# Solving for the biaxial strain in the (001) plane at which HfRh3 (Cu3Au type) reaches a target mean nearest-neighbour distance

At which biaxial strain in the (001) plane does the mean nearest-neighbour distance of HfRh3 (Cu3Au type) come to 2.751 Å, within 0.005 Å? We answer this with PBEsol calculations in the unnamed plane-wave code. Only the following settings can be computed: -3.6, -2.4, -1.2 and 0 %.

At -2.4 %, the first run yields 2.688 Å.
The value so far is too low. We know that stretching a crystal usually moves its atoms apart. The next setting is therefore -1.2 %. It gives 2.721 Å.
A linear estimate puts the target at about -0.1 %. The closest setting we can use is 0 %. This yields 2.754 Å.
The result is close enough to 2.751 Å. No further run is needed.